### Search among films that contain indium for a specified ionisation energy

For a set of 13 films that contain indium, a candidate with an ionisation energy of 8.012 eV, within 0.100 eV, was sought. The calculations were performed with GPAW and HSE06@PBE, one candidate at a time. The crystal structures had been relaxed beforehand with r2SCAN.

The following table lists the candidates together with their band gap, taken from earlier calculations.

| candidate | crystal structure | film | band gap (eV) |
|---|---|---|---|
| AlIn2As2P(010) | Imm2 | 18.7 Å | 1.526 |
| In3AsP2(010) | Imm2 | 6.3 Å | 1.042 |
| Ga2InAsP2(010) | Cm | 6.0 Å | 1.131 |
| TaInO4(001) | P2/c | 10.4 Å | 4.502 |
| AlInSbP(11-20) | R3m | 6.4 Å | 0.990 |
| InP(11-20) | wurtzite | 6.2 Å | 1.903 |
| Ga2In3P5(100) | C2 | 18.0 Å | 1.781 |
| AlInO3(11-20) | R3m | 8.1 Å | 3.150 |
| AlInAsP(11-20) | P3m1 | 8.2 Å | 2.377 |
| GaInP2(11-20) | R3m | 4.0 Å | 2.573 |
| In4AsP3(010) | Cm | 4.2 Å | 2.619 |
| AlInAs2(100) | Pmn2_1 | 4.2 Å | 2.351 |
| InAlSb2(11-20) | P3m1 | 8.9 Å | 1.551 |

The choice of the next candidate was based on earlier results for films that contain indium, according to which a larger band gap is mostly accompanied by a higher ionisation energy. For InP(11-20), the first candidate, the ionisation energy was calculated as 5.879 eV. This result is too low, so a crystal with a larger band gap was chosen next: TaInO4(001), whose band gap is 4.502 eV. It gave 7.987 eV. Since this result lies within the tolerance, the search was concluded with this crystal.